Calculations with PBE in GPAW were run to find the strain along [001] under uniaxial stress that brings the mean nearest-neighbour distance of TiAl6Mo (P4/mmm) to 2.704 Å, within 0.001 Å. At present, runs can be set up at -1, 0, +1 and +2 % only.

The search begins at +2 %, which gives 2.691 Å. A value that is too low, from a first run at an extreme setting, leaves settings on one side only. Next in line was +1 %, which gave 2.695 Å. From a linear estimate through the last two runs, the target lies at about -1.3 %. The closest setting, -1 %, gives 2.704 Å. Since the result falls within the tolerance of the target, the search ends.